The question is at which biaxial strain in the (100) plane the volume per atom of Ti2NbVN4 (C2/m) reaches 9.535 Å³, within 0.020 Å³. This can be answered with calculations using PBEsol in Quantum ESPRESSO. The set of settings is fixed at -0.8, 0, +0.8 and +1.6 %, and runs outside that set are not possible.

A first run at +0.8 % comes out at 9.505 Å³.

The value so far is too low. Since stretching a crystal usually gives it more volume, the next setting to try is +1.6 %, which gives 9.589 Å³.

Between the neighbouring settings +0.8 % and +1.6 % the result passes through 9.535 Å³, but neither run lands within tolerance, so no setting qualifies. The nearest is +0.8 %, giving 9.505 Å³. A linear estimate between the two places the target near +1.09 %.